## Selecting a crystal with a set band gap from crystals that contain antimony

Which of 10 crystals that contain antimony has a band gap of 4.563 eV, within 0.080 eV? Candidates are calculated one at a time with HSE06 in VASP. All calculations use structures relaxed earlier with PBEsol.

The following table gives the mean atomic mass of every candidate, known in advance.

| candidate | structure | mean atomic mass (u) |
|---|---|---|
| Al2SbAs | Pmm2 | 62.66 |
| SnSb2O6 | R3 | 50.91 |
| NaMgSb | P4/nmm | 56.35 |
| CaSb2O6 | P-31m | 42.18 |
| Al4Sb3P | P-43m | 63.02 |
| Al2In3Sb5 | Cm | 100.72 |
| BiSb | P2/m | 165.37 |
| Al6Sb3As2P | Cm | 59.00 |
| CaAgSb | Pnma | 89.90 |
| AlGa3In2Sb6 | P31m | 99.70 |

Among crystals that contain antimony, earlier results show that a higher mean atomic mass mostly goes with a smaller band gap. This guides the choice of candidates.

First, AlGa3In2Sb6 is calculated. Its band gap is 0.421 eV.

Next, with a lower mean atomic mass: CaSb2O6 (42.18 u), giving 4.609 eV.

This is the crystal being looked for. The search ends after two runs.